### Finding the biaxial strain in the (0001) plane that gives TiSiC2 (P3m1) a chosen band gap

Our task is to find the biaxial strain in the (0001) plane for which the band gap of TiSiC2 (P3m1) comes to 1.10 eV, allowing a deviation of 0.01 eV. The calculations are done with PBEsol in Quantum ESPRESSO. The available settings are -0.75, 0, +0.75 and +1.5 %. Any answer therefore has to be one of these values.

At 0 %, the starting point, the calculation yields 1.03 eV.

This is too low, and a single run does not tell us which way to go. So we make a second run, at −0.75 %, which gives 1.02 eV.

The change went in the wrong direction, so the next run is at +0.75 %, on the opposite side, giving 1.06 eV.

Since the last step helped but did not reach the target, we take +1.5 %, further along, and get 1.10 eV.

This meets the target within the tolerance, and the search stops here. All together, four runs were made.